## Searching among germanium-doped crystals that contain phosphorus for a wanted substitution energy

The goal is to find which of 13 germanium-doped crystals that contain phosphorus has a substitution energy of 1.316 eV, within 0.090 eV. The substitution energy is calculated with r2SCAN in the unnamed plane-wave code, one candidate at a time.

Earlier calculations give the change in volume per atom for every candidate. We collect them in the following table.

```
candidate,crystal structure,defect,change in volume (%)
MgSiP2,I-42d,"Ge-doped, cell of 40 atoms",0.944
BP,I-4m2,"Ge-doped, +1.5% biaxial strain in the (001) plane, cell of 32 atoms",1.352
GaInAsP,R3m,"Ge-doped, cell of 28 atoms",0.905
Al7As5P2,R3m,"Ge-doped, cell of 42 atoms",0.258
Ag5PS4Cl2,Amm2,"Ge-doped, cell of 48 atoms",0.559
Pd5SnP,P4/mmm,"Ge-doped, cell of 28 atoms",-1.018
Na4HgP2,R-3m,"Ge-doped, cell of 28 atoms",1.506
CsPH2O4,P2_1/m,"Ge-doped, cell of 32 atoms",6.453
Cu4SnP10,R3m,"Ge-doped, cell of 30 atoms",0.274
Ga2In6As7P,Pm,"Ge-doped, cell of 32 atoms",0.069
Ga4SbAsP2,Amm2,"Ge-doped, cell of 32 atoms",-0.035
Cu3PSe4,I-42m,"Ge-doped, cell of 32 atoms",0.824
InTlP2,Cm,"Ge-doped, −2% biaxial strain in the (11-20) plane, cell of 36 atoms",-0.256
```

Earlier results for germanium-doped crystals that contain phosphorus show a trend. Those with a larger change in volume per atom mostly have a higher substitution energy. We use this to guide the choice.

For the first run, I chose Ge-doped GaInAsP. Its calculated substitution energy is 1.820 eV. This is too high. The next choice is Ge-doped Al7As5P2, which has a smaller change in volume per atom of 0.258 %. Its result is 2.243 eV. The rule of thumb did not work for Ge-doped Al7As5P2. Its result moved away from the target. Clearly, the change in volume per atom is not the only factor. The search goes on. Since the value is too high, the search moves to a smaller change in volume per atom. The next candidate is Ge-doped Pd5SnP, with -1.018 %. It gives 0.700 eV. I drew a straight line through the last two results. It meets the target at a change in volume per atom of roughly -0.509 %. Ge-doped InTlP2 is nearest to this, with -0.256 %, and gives 1.370 eV. The target of 1.316 eV is met within the tolerance. The search over crystals took four runs.